## The density of states near the Fermi level of Pt (fcc) as a function of share of Pt replaced by Au

The aim is to determine at which share of Pt replaced by Au the density of states near the Fermi level of Pt (fcc) reaches 0.850 states/eV per atom, within 0.060 states/eV per atom. This is addressed with calculations at the r2SCAN level in VASP. Calculations are available only at 0, 25, 50, 75 and 100 %.

The first run, at 25 %, gives 1.015 states/eV per atom. The value lies above the target, but with only one point the direction in which to proceed is undetermined. A run at 50 % gives 0.872 states/eV per atom. The value is thus close enough to the target of 0.850 states/eV per atom, and the search concludes.